### The biaxial strain in the (110) plane that gives SnSiO4 (I-4) a chosen volume per atom

This entry finds the biaxial strain in the (110) plane at which the volume per atom of SnSiO4 (I-4) reaches 17.976 Å³, within 0.020 Å³. Calculations with PBEsol in VASP supply each value. Runs are possible at -0.5, 0, +0.5 and +1 % only.

The first run, at 0 %, gives 17.868 Å³.

So far the result is too low, and stretching a crystal usually gives it more volume. The next run therefore uses +0.5 % and yields 17.978 Å³.

This lies within the tolerance, so the search stops here.